Among 13 crystals that contain lead, one is sought with a band gap of 4.8 eV, within 0.2 eV. Since each band gap must be calculated with GLLB-SC in GPAW 26.7.0, the candidates are taken one by one. The crystal structures had been relaxed with PBE before these calculations. For all candidates, the mean atomic mass is known in advance:

```
candidate                   mean atomic mass (u)
SiGe2PbTe5 (Cm)                           113.17
KPbCO3F (P-6m2)                            46.47
CaPbSe2 (P4/mmm)                          101.31
PtPb3S8 (R-3m)                             89.43
ZrHfPb2O6 (Pmm2)                           78.01
ZnPb2Se2S (Cm)                            111.63
Cd2PbF6 (I4/mmm)                           60.67
Cs2BaPbCl6 (P4/mmm)                        82.30
TiSnPb2O6 (R3m)                            67.70
CsPbCl3 (cubic perovskite)                 89.29
MgSnPb4Se2S4 (Pm)                         104.83
CdPbSeS (P6_3mc)                          107.66
CdPbTe2 (R3m)                             143.70
```

Among crystals that contain lead, a higher mean atomic mass has mostly been found together with a smaller band gap in earlier results. The search makes use of this.

1. We begin with SiGe2PbTe5, which gives 0.3 eV.
2. The result falls short of the target. The next candidate therefore has a lower mean atomic mass: KPbCO3F (46.47 u), which gives 6.0 eV.
3. From the last two results, a linear estimate places the target near a mean atomic mass of 60.51 u. Cd2PbF6, with 60.67 u, is the nearest candidate left and gives 4.7 eV.

This crystal is therefore the one that was sought, and the search ends here.